**Selection from crystals of space group P2/m by formation energy**

A crystal with a formation energy of -1.442 eV/atom, within 0.060 eV/atom, was sought among 15 crystals of space group P2/m. The formation energy was calculated for one candidate after another with optB88-vdW in SIESTA 5.4.2.

The mean nearest-neighbour distance of each candidate is known from earlier calculations and is listed below.

| candidate | mean nearest-neighbour distance (Å) |
|---|---|
| TaBiBr8 | 2.602 |
| TaNbMo2 | 2.771 |
| TiSnS4 | 2.496 |
| TiSeS | 2.484 |
| HfSnS4 | 2.579 |
| Ti3MoSi8 | 2.644 |
| PtReTe4 | 2.730 |
| GeSeS | 2.534 |
| ReSnTe4 | 2.779 |
| PtReSe4 | 2.552 |
| TiTaMo2 | 2.721 |
| W3MoSi8 | 2.619 |
| ZrSeS | 2.621 |
| FeCoO4 | 1.880 |
| TaWMo2 | 2.760 |

Among crystals of space group P2/m, earlier results indicate that the formation energy is mostly higher where the mean nearest-neighbour distance is larger. This served as a guide in the search.

The search was started with TaNbMo2, which gave -0.097 eV/atom. To bring the result down, TiSeS was taken next, as its mean nearest-neighbour distance of 2.484 Å is smaller. It gave -1.482 eV/atom. The target of -1.442 eV/atom is met within the tolerance, so this crystal is the one that was sought.